The aim is to find the pressure at which ScAlO3 (I4/mcm) has a lattice parameter a of 4.9642 Å, to within 0.0070 Å. Calculations use PBEsol in VASP. Runs are possible only at 0, 4, 8 and 16 GPa.

A first calculation at 0 GPa yields 5.1045 Å. The current result is too high. It is known that pressure usually shortens the lattice parameters. This points to 4 GPa, which gives 5.0640 Å. A linear estimate from the last two runs puts the target near 13.9 GPa. We run at 16 GPa, the closest setting, and get 4.9638 Å. This value is within the tolerance of the target. The search took three runs in total.

The following table gives every run in sequence.

```
pressure (GPa)   a (Å)
0               5.1045
4               5.0640
16              4.9638
```